Goal: find the share of O replaced by Se at which the longitudinal speed of sound of BaO (rock salt) reaches 3.96 km/s, within 0.04 km/s. Calculations with PBEsol in Quantum ESPRESSO answer this. Runs are possible only at 0, 25, 50, 75 and 100 %.

Run one is at 75 % and gives 3.88 km/s. The result lies below the target, so a second run at 25 % is needed to find the direction. It gives 4.28 km/s.

The target lies between the results at 25 % and 75 %, so the next run is at 50 %, between them. It gives 4.06 km/s. Neither 50 % nor 75 % is within the tolerance, although 3.96 km/s falls between their results and no available setting lies between them. Best: 75 %, 3.88 km/s. Interpolating linearly gives about 64 %.